Which of 13 crystals that contain sodium has a volume per atom of 23.20 Å³, within 0.60 Å³? We calculate the volume per atom with PBE in VASP, one candidate at a time. The table below gives the mean atomic mass of each candidate, which we know beforehand.

```json
[
  {"candidate": "Na2SrO2", "structure": "P-3m1", "mean atomic mass (u)": 33},
  {"candidate": "Na2H5", "structure": "I4/mmm", "mean atomic mass (u)": 7},
  {"candidate": "NaBe6C3", "structure": "Cmmm", "mean atomic mass (u)": 11},
  {"candidate": "NaH", "structure": "Cm", "mean atomic mass (u)": 12},
  {"candidate": "Na6P2Te", "structure": "P4/mmm", "mean atomic mass (u)": 36},
  {"candidate": "NaAg", "structure": "WC type", "mean atomic mass (u)": 65},
  {"candidate": "NaLi2", "structure": "P-6m2", "mean atomic mass (u)": 12},
  {"candidate": "Na2Al2O", "structure": "P6/mmm", "mean atomic mass (u)": 23},
  {"candidate": "NaCaSe6", "structure": "Fm-3m", "mean atomic mass (u)": 67},
  {"candidate": "Na2Nb2O", "structure": "I4/mmm", "mean atomic mass (u)": 50},
  {"candidate": "Na2Pd", "structure": "antifluorite", "mean atomic mass (u)": 51},
  {"candidate": "Na3HSe", "structure": "Pm-3m", "mean atomic mass (u)": 30},
  {"candidate": "NaCl", "structure": "Cmcm", "mean atomic mass (u)": 29}
]
```

For crystals that contain sodium, earlier results suggest that a higher mean atomic mass usually goes with a larger volume per atom. This helps us decide which candidate to try. The first candidate is NaCaSe6, and its volume per atom comes out as 39.22 Å³. The result is above the target. Following the rule of thumb, we move to a lower mean atomic mass and choose Na2Al2O (23 u), which gives 22.67 Å³. This is within the tolerance of the target, so this crystal is the one we were looking for.